The task is to find a biaxial strain in the (001) plane for ScAlN2 (C2/m). At that biaxial strain in the (001) plane, the minimum direct gap should be 1.529 eV, within 0.010 eV. Calculations with LDA in GPAW answer this. Before these calculations, the structures were relaxed. The method for that step was PBEsol. The settings at which a calculation may be performed are restricted to 0, +1, +2 and +3 %.

At 0 %, the first run yields 1.604 eV. The first run used a setting at one end of the range. Its result was too high. Only settings on one side remain. The next run uses +2 %. It gives 1.454 eV.

A linear estimate puts the target near +1.0 %. The nearest setting available is +1 %. There the result is 1.526 eV. The target is met within the tolerance. That ends the search after three runs.